### Tuning the volume per atom of ZrSiS (P4/nmm) by biaxial strain in the (001) plane

This section finds the biaxial strain in the (001) plane at which the volume per atom of ZrSiS (P4/nmm) comes to 16.857 Å³, within 0.050 Å³, using calculations with PBEsol in Quantum ESPRESSO. Calculations are available only at -2.4, -1.2, 0, +1.2 and +2.4 %.

The first run, at 0 %, gives 16.552 Å³.

So far the value is too low. It is known that stretching a crystal usually gives it more volume, and this points to +1.2 % as the next setting. The calculation there gives 16.833 Å³. This meets the target of 16.857 Å³ within the tolerance, which ends the search.